For Hf (hcp), we look for the uniaxial strain along z that brings the pressure to 3.7 GPa, to within 0.2 GPa, using r2SCAN calculations in the unnamed code. Runs can be done only at -3, -2.5, -2, -1.5, -1 and -0.5 %, and at no other settings.

At -2 %, the first result is 2.3 GPa.

The current value is too low. It is known that stretching a crystal lowers the pressure in it, so -3 % is the sensible next setting. It gives 3.6 GPa.

This result is within tolerance, and the search is done.